MACE-MPA-0 calculations in MACE are used to find, among 11 crystals that contain copper, one with a longitudinal speed of sound of 4.649 km/s. A result within 0.080 km/s counts as a match. Candidates are calculated one by one.

The volumes per atom of the candidates come from earlier calculations. They are as follows.

```
candidate            volume per atom (Å³)
HfCd2Cu4SnS8 (Amm2)                  21.7
Co2Cu (CdI2 type)                    11.3
VCuS2 (P-3m1)                        14.5
TaCu (R-3m)                          15.3
AlCoCuIr (F-43m)                     12.8
MgCd3Cu8 (P-4m2)                     14.8
CuAg3SO (R3m)                        20.9
AlCuIr (Imma)                        14.5
AlCuSn2O6 (R3)                       11.3
CuRu (P4/mmm)                        13.0
FeCu3 (Cu3Au type)                   12.2
```

The choice is guided by earlier results for crystals that contain copper. In these, a larger volume per atom mostly comes with a lower longitudinal speed of sound.

First candidate: MgCd3Cu8, with a longitudinal speed of sound of 4.093 km/s. The value falls short. Moving to a smaller volume per atom, the next candidate is AlCoCuIr (12.8 Å³). It gives 5.066 km/s. The last two points, joined by a straight line, reach the target near a volume per atom of 13.7 Å³. CuRu is the nearest candidate left (13.0 Å³). It gives 5.199 km/s. The result for CuRu moved away from the target, against the rule of thumb. The volume per atom is not all that counts. Since the result is too high, we look for a larger volume per atom. VCuS2 has 14.5 Å³. Its result is 4.655 km/s. The search ends with this crystal, after four runs. Its result is within the tolerance.